The aim is to find which of 16 crystals of space group Fm-3m has a density of 7.75 g/cm³, within 0.20 g/cm³. The density is calculated for one candidate at a time with PBEsol+D3(BJ) in VASP 6.6.1. Below, the table lists the mean atomic mass of each candidate, which is already known.

```
candidate   mean atomic mass (u)
Cs2AgBiBr6                 106.2
SnTe3                      125.4
GaSb3                      108.8
Li3Sn                       34.9
Cs3Bi                      151.9
Ta3Os                      183.3
Mn3Si                       48.2
Li3Au                       54.4
Rb3Tl                      115.2
Na3In                       45.9
Cs2SnBr6                    96.0
Cs3GaF6                     58.2
InSb3                      120.0
In3Cd                      114.2
LaH3                        35.5
Cs2InAgCl6                  70.1
```

The next candidate was chosen using a trend from earlier results for crystals of space group Fm-3m: a higher mean atomic mass mostly goes with a higher density. For the first candidate, In3Cd, the result is 8.08 g/cm³. The value lies above the target. The next candidate, GaSb3, has a lower mean atomic mass of 108.8 u and gives 7.82 g/cm³. This is within the tolerance, and the search ended after two runs with this crystal.